The question addressed is which of 15 crystals of space group P3m1 has an effective electron mass of 0.942 mₑ, within 0.040 mₑ. The effective electron mass is calculated one candidate at a time with LDA in SIESTA.

Earlier calculations provide the minimum direct gap of every candidate, as shown below.

| candidate | minimum direct gap (eV) |
|---|---|
| LiAsO2 | 2.02 |
| HfSi3C4 | 0.88 |
| CaMg2BiAs | 0.61 |
| ScAl5N6 | 2.98 |
| Li3Ag3BrCl5 | 1.52 |
| Zn3Cd3Te5Se | 0.31 |
| HfSiC2 | 0.88 |
| SiC | 2.82 |
| YScGaN3 | 1.67 |
| ZnCdHgTe3 | 0.37 |
| Li3Ag3I5Br | 1.50 |
| ZnPbSeS | 1.30 |
| Hf3SnO8 | 4.01 |
| ScAlInN3 | 2.20 |
| MgBeO2 | 4.65 |

Among crystals of space group P3m1, a larger minimum direct gap has mostly been found together with a larger effective electron mass in earlier results. The choice of the next candidate is guided by this.

A first calculation was made for YScGaN3, giving 0.346 mₑ. To bring the result up, a candidate with a larger minimum direct gap is needed. The next calculation is for ScAl5N6, with a minimum direct gap of 2.98 eV, and gives 0.928 mₑ. This is the crystal that was looked for, and no further candidates are examined. In total, two runs were required.